The effective electron mass across crystals that contain germanium: finding a match

Which of 11 crystals that contain germanium has an effective electron mass of 0.57 mₑ, give or take 0.02 mₑ? To answer this, we calculate the effective electron mass of one candidate after another, using r2SCAN in GPAW. All calculations start from structures that were relaxed with PBE in a previous step.

The following table shows the band gap for each candidate, as obtained in earlier calculations.

| candidate | band gap (eV) |
|---|---|
| Si2Ge3SnN8 (Pm) | 2.5 |
| SiGeO4 (F-43m) | 4.8 |
| Li2ZnSiGeO6 (P2) | 4.0 |
| Hf3GeO8 (Cmmm) | 2.9 |
| Ge6SnTe6Se (Cm) | 0.5 |
| ZrGeO4 (P-4m2) | 1.3 |
| Cd2GeSnO6 (R3) | 1.2 |
| Hf2GeO6 (C222) | 4.9 |
| MgGeN2 (P3m1) | 0.4 |
| Li8GePbO8 (Amm2) | 2.4 |
| LiGeBO4 (I-4) | 5.2 |

Among crystals that contain germanium, earlier results show that the effective electron mass is mostly larger when the band gap is larger, which gives us a sensible order in which to test the candidates.

We start with SiGeO4, whose effective electron mass comes out as 0.48 mₑ. Since we are below the target, the next candidate should have a larger band gap. We choose LiGeBO4, whose band gap is 5.2 eV, and get 0.58 mₑ. That makes this crystal the one sought, and no further candidates need to be checked.